Target density of states near the Fermi level for YNi5 (P6/mmm): search over biaxial strain in the (0001) plane

Using FLEUR with WC, we vary the biaxial strain in the (0001) plane for YNi5 (P6/mmm) until its density of states near the Fermi level comes to 1.087 states/eV per atom, within 0.006 states/eV per atom. Structures used here come from earlier relaxations with PBEsol. Only the settings 0, +1, +2 and +3 % can be computed, and the search is restricted to them.

The search begins at +3 %, which gives 1.139 states/eV per atom. Run one was made at the edge of the available settings. Its value was too high, which leaves settings on one side only. Setting +2 % comes next and gives 1.090 states/eV per atom. The result is close enough to 1.087 states/eV per atom, and no further runs are needed.